Which of 9 crystals that contain selenium reaches a density of 3.47 g/cm³ within 0.10 g/cm³? We answer this by calculating each candidate in turn with PBEsol in Quantum ESPRESSO 7.5. For every candidate, we know the mean atomic mass in advance, as the table shows.

\begin{tabular}{lrr}
\hline
candidate & structure & mean atomic mass (u) \\
\hline
RbMg2AsSe & I-4m2 & 57.6 \\
Bi2TeSe2 & I-4m2 & 140.7 \\
Mg3SeS2 & I-4m2 & 36.0 \\
YVSe4 & I4\_1/amd & 76.0 \\
K2InTlSe2O2 & Pmm2 & 73.4 \\
Mg3TeSe2 & P3m1 & 59.7 \\
NaPTeSe & R3m & 65.1 \\
Mg3Hg3Te4Se2 & P3m1 & 111.9 \\
NbVSe4 & Cmmm & 76.6 \\
\hline
\end{tabular}

The choice follows a trend in earlier results for crystals that contain selenium: a higher mean atomic mass usually comes with a higher density. Our first calculation, on RbMg2AsSe, returns 3.01 g/cm³. The value falls short, so we move to NaPTeSe, with a higher mean atomic mass of 65.1 u. It returns 4.57 g/cm³. A linear estimate from the last two results suggests a mean atomic mass of about 59.8 u. Among those left, Mg3TeSe2 is nearest, at 59.7 u. Its result is 3.49 g/cm³. This crystal meets 3.47 g/cm³, and the search concludes.